**Finding the right biaxial strain in the (0001) plane for a chosen density in TiCd2SnO6 (R3)**

The question here is which biaxial strain in the (0001) plane brings the density of TiCd2SnO6 (R3) to 6.555 g/cm³, within 0.010 g/cm³. We answer it with r2SCAN calculations in VASP. The choice is limited to the settings that can actually be calculated, namely -1.6, -0.8, 0, +0.8 and +1.6 %.

The search opens at 0 %, with a result of 6.458 g/cm³. The value so far is too low. Since stretching a crystal usually lowers its density, the next setting to try is -0.8 %, which gives 6.506 g/cm³. On a straight line through the last two points, the target sits at about -1.62 %. The closest setting available is -1.6 %, with a result of 6.556 g/cm³. This is close enough to the target of 6.555 g/cm³, and the search stops.